Using PBE in Quantum ESPRESSO, we look for the biaxial strain in the (001) plane at which NaLiCl2 (P4/mmm) reaches a band gap of 5.504 eV, allowing 0.010 eV either way. The available settings are -4.5, -3, -1.5 and 0 %, and no others can be run.

The first run, at 0 %, gives 5.421 eV.

With the first run at one end of the range and its value too low, the remaining choices all lie on one side. Running −1.5 % gives 5.498 eV. The target of 5.504 eV is met within the tolerance, and the search ends here.